# Films with (110) faces that contain copper: search for a given maximum atomic spin moment

The question was which of 10 films with (110) faces that contain copper has a maximum atomic spin moment of 3.037 μB, within 0.100 μB. We calculated the maximum atomic spin moment for one candidate at a time with PBE in SIESTA.

Values of density of states near the Fermi level for all candidates were available from earlier calculations:

<table>
<tr><th>candidate</th><th>crystal structure</th><th>film</th><th>DOS within 0.2 eV of the Fermi level (states/eV per atom)</th></tr>
<tr><td>CoNiCuIr(110)</td><td>Pmm2</td><td>6.4 Å</td><td>1.4</td></tr>
<tr><td>MnAlInCu(110)</td><td>P4mm</td><td>4.2 Å</td><td>0.6</td></tr>
<tr><td>FeCu3(110)</td><td>P4/mmm</td><td>5.4 Å</td><td>0.7</td></tr>
<tr><td>CoCu2Ag(110)</td><td>P4/mmm</td><td>5.7 Å</td><td>0.8</td></tr>
<tr><td>TiCoCu2(110)</td><td>Pmmm</td><td>6.5 Å</td><td>1.0</td></tr>
<tr><td>MnAlCoCu(110)</td><td>P4mm</td><td>4.2 Å</td><td>0.7</td></tr>
<tr><td>Fe3Ni5Cu2(110)</td><td>–</td><td>9 Å, Cu at the surface</td><td>0.8</td></tr>
<tr><td>Co2CuAg(110)</td><td>P4mm</td><td>5.7 Å</td><td>0.8</td></tr>
<tr><td>VAlCoCu(110)</td><td>P4mm</td><td>7.8 Å</td><td>0.8</td></tr>
<tr><td>Co2Cu(110)</td><td>I4/mmm</td><td>9.0 Å</td><td>1.0</td></tr>
</table>

Among films with (110) faces that contain copper, a higher density of states near the Fermi level had mostly gone with a smaller maximum atomic spin moment in earlier results, and we chose candidates accordingly.

We started with CoCu2Ag(110), which gave 1.808 μB. Too low. The next candidate, MnAlInCu(110), had a lower density of states near the Fermi level of 0.6 states/eV per atom and came out at 3.546 μB. The value was above the target. We moved to a higher density of states near the Fermi level and took FeCu3(110) (0.7 states/eV per atom), which gave 3.030 μB. The result was within the tolerance, and the search ended with this crystal.